Which of 12 crystals of space group R-3c that contain oxygen has a band gap of 1.80 eV within 0.09 eV? The band gap is calculated with PW91 in SIESTA 5.4.2, one candidate at a time.

The formation energy of each candidate, known from earlier calculations, is listed below.

```
candidate  formation energy (eV/atom)
AlInO3                         −2.269
AlGaO3                         −2.391
LaYO3                          −3.529
TaCuO3                         −2.179
LaScO3                         −3.625
AlBiO3                         −2.125
YAlO3                          −3.426
LaLuO3                         −3.521
Sr3LiSbO6                      −2.558
LiNbO3                         −2.654
TaAgO3                         −2.175
Sr3LiNbO6                      −3.027
```

Among crystals of space group R-3c that contain oxygen, a higher formation energy has mostly gone with a smaller band gap in earlier results. The choice is guided by this.

We start with TaCuO3, whose band gap comes out as 0.76 eV. The value falls short of the target, so LiNbO3, with a lower formation energy of −2.654 eV/atom, comes next and gives 2.36 eV. A straight line through the last two points gives a formation energy of about −2.488 eV/atom. We take Sr3LiSbO6, whose formation energy of −2.558 eV/atom is nearest among those left, and obtain 2.87 eV. Sr3LiSbO6 moved away from the target despite the rule of thumb, showing that the formation energy does not decide alone. The search continues. A higher formation energy should lower the result, so AlInO3 (−2.269 eV/atom) is calculated next, giving 1.86 eV. It is thus the crystal sought, identified after four runs.